# Determination of the share of Al replaced by Sc that sets the lattice parameter c of Al3GaB2N6 (Cm)

At which share of Al replaced by Sc does the lattice parameter c of Al3GaB2N6 (Cm) come to 7.281 Å, to within 0.010 Å? Calculations with PBE in the unnamed code are used to find out. Permitted settings for the runs: 0, 33.3, 66.7 and 100 %.

The search starts at 33.3 %, with a result of 7.134 Å. This is below the target. Since one run does not show which direction to take, a second run is made at 0 %. It gives 6.996 Å. A linear estimate from the last two points puts the target near 69 %. The run at 66.7 %, the closest available setting, gives 7.215 Å. A straight line through the last two runs reaches the target at about 87 %. The nearest available setting is 100 %, which gives 7.276 Å. This meets the target of 7.281 Å within the tolerance, and the search stops here.

A complete list of the runs, in order of execution, follows.

```
share replaced (%)  c (Å)
33.3                7.134
0                   6.996
66.7                7.215
100                 7.276
```